**Finding the biaxial strain in its plane at which BiSbSe3 (single layer) reaches a target ionisation energy**

Calculations with PBE in GPAW are used to determine the biaxial strain in its plane at which the ionisation energy of BiSbSe3 (single layer) equals 5.93 eV, within a tolerance of 0.01 eV. Runs are available at 0, +1.2, +2.4 and +4.8 % and at no other settings.

Starting at +2.4 %, the value comes out as 5.82 eV. Too low so far. To find out which way the value moves, we try 0 % and obtain 5.69 eV. A straight line through the last two runs reaches the target at about +4.4 %. The nearest available setting is +4.8 %, which gives 5.93 eV. At +4.8 % the value of 5.93 eV is close enough to the target, and the search is complete.